**Search among crystals that contain gallium for a given basal-plane lattice thermal conductivity at 300 K**

Goal: which of 11 crystals that contain gallium has a basal-plane lattice thermal conductivity at 300 K of 72.44 W/(m K), within 3.00 W/(m K)? Basal-plane lattice thermal conductivity at 300 K calculated one candidate at a time, with PET-OMat-S in UPET. The table lists the Debye temperature for each candidate. These values come from earlier calculations.

| candidate | elastic Debye temperature (K) |
|---|---|
| GaIn2As3 (I-4m2) | 251.16 |
| GaIn2P3 (I-4m2) | 322.74 |
| AlGa2Sb3 (I-4m2) | 262.10 |
| GaAlP2 (P-4m2) | 469.97 |
| ScAlGa2N4 (P-42m) | 590.89 |
| GaIn2Bi3 (I-4m2) | 147.33 |
| Ga2InN3 (P3m1) | 512.50 |
| MgGa2Se4 (I-42m) | 235.61 |
| ScGa5N6 (P-4m2) | 558.49 |
| ScAlGa2N4 (P-4m2) | 595.20 |
| Ga5In3Sb8 (I-4m2) | 212.31 |

Among crystals that contain gallium, earlier results link a higher Debye temperature to a higher basal-plane lattice thermal conductivity at 300 K in most cases. The choice follows this.

Began with ScAlGa2N4 (P-42m), which gives 57.55 W/(m K).

This is below the target, so a crystal with a higher Debye temperature is next: ScAlGa2N4 (P-4m2), with 595.20 K. It gives 72.97 W/(m K).

The crystal we looked for is found. The search ends.